**Searching crystals of space group I-4m2 for a crystal with the minimum direct gap I need**

Here 8 crystals of space group I-4m2 are screened for a minimum direct gap of 0.817 eV, with a tolerance of 0.070 eV, by calculating one candidate after the other with LDA in Quantum ESPRESSO 7.5. The geometries used here come from an earlier relaxation with PBEsol. Each candidate comes with a known mean atomic mass, listed here.

| candidate | mean atomic mass (u) |
|---|---|
| AlGa4As4P | 63.65 |
| Zn3Be2Se4S | 56.21 |
| MgScSe2I | 70.82 |
| LaNbSi2O8 | 34.66 |
| GaIn2AsP2 | 72.71 |
| Al5As3P2 | 42.16 |
| Zn4CdSe5 | 76.88 |
| HfTiO4 | 48.39 |

The choice of candidates is guided by earlier results for crystals of space group I-4m2, in which a higher mean atomic mass has mostly gone together with a smaller minimum direct gap.

Starting with LaNbSi2O8, the calculation gives 2.453 eV. That is too high, so the next candidate should have a mean atomic mass that is higher: MgScSe2I, with 70.82 u. It gives 1.675 eV. Being too high, this calls for a candidate with a mean atomic mass that is higher. Zn4CdSe5, at 76.88 u, gives 0.833 eV. This crystal fits the requirement, so no further candidates need to be checked.